Using MACE-MPA-0 in MACE, we calculate the volume per atom of 14 crystals of four elements one at a time until one lies within 0.70 Å³ of 28.06 Å³.

The following table gives the known mean atomic mass for each candidate.

```
candidate     structure  mean atomic mass (u)
Y2PTe2O           P-3m1                    80
Sr2GaSbO6        P4/mmm                    46
ZrGa2PbO6           R32                    53
Mg2ScTaO6          Pmm2                    37
Ba10Al10InBi       Pmm2                    89
GdTiSO2          P4/mmm                    54
Mg2Zn3Se4S          R3m                    59
YGa4BN6            P3m1                    39
CdSnTeSe            R3m                   109
LaPt2SiGe        P4/nmm                   126
MnInAgPd          F-43m                    96
YSc4InN6           P4mm                    39
Sc2NbSbO8            Cm                    36
Zr3Ti3CrN7           Cm                    41
```

For crystals of four elements, earlier results link a higher mean atomic mass to a larger volume per atom in most cases. The choice of candidates follows this rule. We start with YGa4BN6 and obtain a volume per atom of 11.78 Å³. Since the value is below the target, the next choice is CdSnTeSe, whose mean atomic mass is higher at 109 u. The result is 28.37 Å³. This crystal is the one that was looked for, and the search ends.